**Matching the mean nearest-neighbour distance to a target across crystals that contain cobalt**

One of 11 crystals that contain cobalt is wanted whose mean nearest-neighbour distance is 2.5718 Å within 0.0100 Å. The mean nearest-neighbour distance comes from LDA runs in SIESTA, one crystal per run. Already available for every candidate is its mean atomic mass:

```json
[
  {"candidate": "CoNiSi4", "structure": "C2/m", "mean atomic mass (u)": 38},
  {"candidate": "FeCoPtRh", "structure": "Pmmm", "mean atomic mass (u)": 103},
  {"candidate": "CoCuAu4Sn2", "structure": "I4mm", "mean atomic mass (u)": 143},
  {"candidate": "Al2CoRu", "structure": "P4/mmm", "mean atomic mass (u)": 53},
  {"candidate": "CoRu3Si3Ge", "structure": "Pm", "mean atomic mass (u)": 65},
  {"candidate": "TaNbCo6", "structure": "P4/mmm", "mean atomic mass (u)": 78},
  {"candidate": "Ta2Co9Mo", "structure": "R3m", "mean atomic mass (u)": 82},
  {"candidate": "ZrCoP", "structure": "half-Heusler", "mean atomic mass (u)": 60},
  {"candidate": "Al6CoNiCu4", "structure": "P2/m", "mean atomic mass (u)": 44},
  {"candidate": "CoPdB2", "structure": "I-4m2", "mean atomic mass (u)": 47},
  {"candidate": "CoNiSiGe", "structure": "Pmc2_1", "mean atomic mass (u)": 55}
]
```

In earlier results for crystals that contain cobalt, mean atomic masses and mean nearest-neighbour distances mostly rise together: a higher mean atomic mass, a larger mean nearest-neighbour distance. The selection follows this trend.

The calculation for CoNiSiGe, the first candidate, yields 2.2700 Å.

Below the target. Next is FeCoPtRh, whose mean atomic mass is higher at 103 u, with a result of 2.5732 Å.

The crystal fits the target 2.5718 Å. The search is finished.